## Finding the pressure at which AlB2N3 (R32) reaches a given volume per atom

The task is to find the pressure at which AlB2N3 (R32) has a volume per atom of 10.291 Å³, within 0.030 Å³, using rVV10 in the unnamed code. Calculations are available only at the following settings: 0, 0.5, 1 and 2 GPa.

Starting at 0 GPa, the value comes out as 10.469 Å³. The result is too high, and because pressure lowers the volume per atom, the next setting is 1 GPa. It yields 10.151 Å³. The last two runs, joined by a straight line, meet the target at about 0.56 GPa. The run at 0.5 GPa, the nearest available, gives 10.299 Å³. The target of 10.291 Å³ is thus met within the tolerance, and the search stops here.